## Target shear modulus among crystals that contain tin

The aim is to find, among 9 crystals that contain tin, one with a shear modulus of 54 GPa (tolerance 1 GPa). Candidates are calculated one by one using PET-MAD-S 1.6 in UPET.

Earlier calculations give the following values of mean nearest-neighbour distance for the candidates:

```
candidate	structure	mean nearest-neighbour distance (Å)
ZnSnAsP	I2_12_12_1	2.44
Si5Ge2SnC4	Pm	1.97
Si4GeSn3	R3m	2.50
CdSnP2	I-42d	2.54
Si9Sn	R3m	2.37
LiCu3Sn2	P-3m1	2.52
Pt5SnPb	P4/mmm	2.81
CdCu2SnSe2S2	C2	2.38
KSn3P3	Pnma	2.66
```

Earlier work on crystals that contain tin suggests that their mean nearest-neighbour distances and shear moduli mostly move in opposite directions, a larger mean nearest-neighbour distance going with a lower shear modulus. That guided the selection here. The first candidate is LiCu3Sn2, with a shear modulus of 19 GPa. With the result too low, the next choice is Si5Ge2SnC4, which has a smaller mean nearest-neighbour distance (1.97 Å). The calculation gives 69 GPa. Too high. Moving to a larger mean nearest-neighbour distance, the search takes Si9Sn, at 2.37 Å, which returns 48 GPa. The search ended without a match. On the results gathered and the rule that guided the search, the wanted crystal should have a mean nearest-neighbour distance between 1.97 Å and 2.37 Å, but none of the untried candidates falls in that range. The closest result was that of Si9Sn, at 48 GPa.